We look for the strain along [010] under uniaxial stress at which Mg2Cd3Te4Se (Cm) has a band gap of 1.000 eV, within 0.005 eV, and run PBE calculations in CP2K to find it. A run is possible at -1.5, 0, +1.5 and +3 %, and at no setting in between or beyond.

We start at +1.5 % and obtain 1.107 eV. Since the value is too high and one run gives no direction, the next run goes to 0 %. It returns 1.060 eV. From a linear estimate through the last two points, the target lies near -1.9 %. We take -1.5 %, the nearest setting, and get 1.002 eV. This lies within the tolerance, so the search stops.